Let me now determine at which thickness of a film with (11-20) faces the band gap of GeSe (R3m) equals 0.478 eV to within 0.005 eV. I calculate it with PBEsol, running GPAW. For this question I work with the settings 3.9, 9.8, 15.7 and 21.5 Å only, because those are the ones at which a run can be done.

Starting at 3.9 Å, I find 0.818 eV. My first run used a setting at one end of the range, and the value came out too high. That leaves settings on one side only, so I try 9.8 Å next, which gives 0.487 eV. The value moved towards the target without reaching it, so I go further, to 15.7 Å. It gives 0.475 eV. That meets the target 0.478 eV within the tolerance, and I stop.